**Crystals that contain iodine: search for a crystal with the required elastic constant C12**

Calculations with PET-OMAD-S in UPET 0.3.1 were run one candidate at a time to find which of 14 crystals that contain iodine gives an elastic constant C12 of 18.63 GPa within 3.00 GPa. Earlier calculations had given the following values of formation energy for the candidates.

```
candidate,structure,formation energy (eV/atom)
CuI,wurtzite,-0.2466
Li4AsI,I4/mmm,-0.5822
RbGeI3,cubic perovskite,-0.9214
Ag2ICl,P3m1,-0.3355
Tl3I2Br,P4/mmm,-0.7504
Al2Pt4P3I3,P3m1,-0.3486
Cs2PbI5Br,I4mm,-1.0289
Mg2CdPI2Cl,P4/mmm,-0.7533
Ca2AsI,R-3m,-1.4893
InAg2IN2,I-4m2,0.5218
Cs2AgBiI6,P4/mmm,-0.9506
Cs3Rb2I3Br2,I4/mmm,-1.7236
Li2HgI4,P-42m,-0.9495
K2IBr,P4/mmm,-1.6972
```

Among crystals that contain iodine, earlier data showed formation energy and elastic constant C12 mostly rising together: a higher formation energy usually meant a higher elastic constant C12. Candidates were picked accordingly.

Run one was done for Li2HgI4 and gave 7.88 GPa.

With the result too low, the search moved to a higher formation energy: Tl3I2Br (-0.7504 eV/atom), which gave 14.43 GPa.

The last two results, joined by a straight line, indicated a formation energy of roughly -0.6227 eV/atom. The next candidate was Li4AsI (-0.5822 eV/atom), giving 16.25 GPa.

This crystal satisfied the criterion, and the search was closed.